Using PBEsol in SIESTA 5.4.2, we calculate the electron affinity of one candidate after another from 10 films with (100) faces until one comes within 0.1 eV of 4.1 eV. The following table shows the band gap of the candidates, as found in earlier calculations.

```
candidate,crystal structure,film,band gap (eV)
ZrHfO4(100),I-4m2,4.0 Å,4.42
AlGa2P3(100),I-4m2,3.9 Å,1.99
Al2GaAsP2(100),Imm2,11.7 Å,1.04
BaSrO4(100),Pmn2_1,7.6 Å,2.54
Si3GeC2(100),Imm2,8.0 Å,0.17
Zn3Te2Se(100),Imm2,8.4 Å,2.19
MgF2(100),rutile,4.6 Å,6.35
BaZrS3(100),Pnma,3.5 Å,0.58
InBAsP(100),Pmn2_1,7.4 Å,1.13
Al2O3(100),–,"12 Å, Al at the surface",4.35
```

Within films with (100) faces, earlier calculations suggest that a larger band gap usually comes with a smaller electron affinity. That tendency guides which candidate is tried next.

For the first candidate, MgF2(100), the electron affinity comes out at 2.6 eV. Since the value falls short of the target, the next candidate should have a smaller band gap. This is Al2O3(100), at 4.35 eV, which yields 2.7 eV. The result is below the target. We therefore move to a smaller band gap and take Zn3Te2Se(100) (2.19 eV), which gives 3.2 eV. As the result lies below the target, the next choice is Al2GaAsP2(100), with a smaller band gap of 1.04 eV. It gives 4.3 eV. The last two results, taken on a straight line, point to a band gap of about 1.25 eV. We therefore take InBAsP(100), whose band gap of 1.13 eV is nearest, and obtain 4.1 eV. This crystal meets the requirement, and the search is complete.